A target mean nearest-neighbour distance of 2.917 Å for GaInTe2 (I222), within 0.001 Å, is approached by varying the strain along [100] under uniaxial stress, with each run computed using PBE in VASP 6.6.1. The accessible settings were limited to -1, 0, +1 and +2 %, and no intermediate values were considered.

At 0 %, a value of 2.911 Å is obtained. The current value was too low. Given that stretching a crystal usually moves its atoms apart, a run at +2 % was carried out, and 2.920 Å was found.

A linear estimate from the last two runs places the target near +1.3 %, so the closest available setting, +1 %, is used next and yields 2.917 Å. The result falls within the tolerance, and the search was terminated at this point.